Which of 13 crystals of space group R3m that contain oxygen has a band gap of 1.09 eV within 0.20 eV? Band gap is calculated one candidate at a time with PBE in Quantum ESPRESSO. The structures used had been relaxed with PBEsol.

Mean atomic mass, already known, for each candidate:

| candidate | mean atomic mass (u) |
|---|---|
| ZrHf2NbO8 | 55.8 |
| MgGaInO4 | 39.0 |
| Na2Li2TeO | 33.9 |
| ZnAlGaO4 | 32.3 |
| Al2O3 | 20.4 |
| RuBiO3 | 71.6 |
| ScAlMgO4 | 22.9 |
| Mg3Al2O6 | 20.3 |
| BaPbO3 | 78.5 |
| NaNbO3 | 32.8 |
| Zn3GaInO6 | 43.3 |
| NaLiNb2O6 | 31.2 |
| CaMgSO | 28.1 |

For crystals of space group R3m that contain oxygen, earlier results link a higher mean atomic mass mostly to a smaller band gap. The choice of candidates follows this.

1. For ZrHf2NbO8, the first candidate, band gap is 0.00 eV.
2. Since the target is undershot, the next candidate is Zn3GaInO6, whose mean atomic mass is lower at 43.3 u, and it returns 1.11 eV.

This crystal is the one looked for, and the search ends here.